At what biaxial strain in the (100) plane does the minimum direct gap of Cu2SiSe3 (Cc) reach 0.46 eV, within 0.01 eV? Calculations with r2SCAN in VASP 6.6.1 were used to find out. Calculations are available only at the following settings: 0, +1.5, +3 and +4.5 %.

A first calculation at 0 % yields 0.69 eV. The first run sat at one end of the available settings and its value came out too high. That leaves only the settings on one side, so the next run uses +1.5 %, which gives 0.58 eV.

A straight line through the last two runs reaches the target at about +3.1 %. The nearest available setting is +3 %, which gives 0.46 eV. That meets the target within the tolerance, which ends the search after three runs.